In this exercise, we search 10 crystals that contain nitrogen for one with a band gap of 3.302 eV, to within 0.100 eV. Each candidate is calculated separately with LDA in Quantum ESPRESSO. The crystal structures had been relaxed with rev-vdW-DF2 before these calculations. Each candidate comes with a known mean atomic mass, shown in this table.

```
candidate,structure,mean atomic mass (u)
HgSbI2N,Amm2,118.0
BN,Fmm2,12.4
B8PN7,Fmm2,13.5
HgSiPN,P-6m2,68.4
AlGaB2N4,Pmm2,21.8
BSbN2,Amm2,40.1
AlGa2BN4,P3m1,29.2
AlB2N3,Cmcm,15.1
Ca2N,R-3m,31.4
CoNiN2Cl2,Amm2,36.1
```

We pick candidates with one trend in mind. In earlier results for crystals that contain nitrogen, a higher mean atomic mass mostly came with a smaller band gap.

We start with B8PN7. Its band gap is 1.972 eV.

That is too low, so the next candidate should have a lower mean atomic mass: BN, with 12.4 u. It gives 3.250 eV.

This is within the tolerance, so this crystal is the one we were looking for.